Finding a crystal with a given volume per atom among crystals of four elements

Of 14 crystals of four elements, which reaches a volume per atom of 10.71 Å³ (tolerance 0.70 Å³)? Each candidate is calculated in turn with PBE in the unnamed code. The table gives the known mean atomic mass of each candidate.

```
candidate,structure,mean atomic mass (u)
CoAgSnSb,Pmn2_1,101.8
CrAlCoSb,P2_1,64.9
Sr2ZrTiO6,P4mm,41.0
ZrHfSi2Se2,P4mm,80.6
ZnCdCu2O4,Cm,46.1
BaSnSeO2,P4/mmm,73.4
Cs2AlCuBr6,Fm-3m,83.6
AlGa4In7As12,P1,83.7
Ba2LaSbO6,Fm-3m,63.1
Al2Ga3AsP4,R3m,46.2
CdHgTeS,P3m1,118.2
SrHf2PbO6,Amm2,74.8
Cs2ZnMoF6,Fm-3m,54.1
Na2MgMn3O8,R-3m,25.9
```

Among crystals of four elements, those with a higher mean atomic mass have mostly had a larger volume per atom in earlier results. The choice follows this trend. First run on AlGa4In7As12: 27.06 Å³. The result is too high. The next candidate is Na2MgMn3O8, with a lower mean atomic mass of 25.9 u. It gives 11.15 Å³. That matches the target within tolerance. The search ends with this crystal.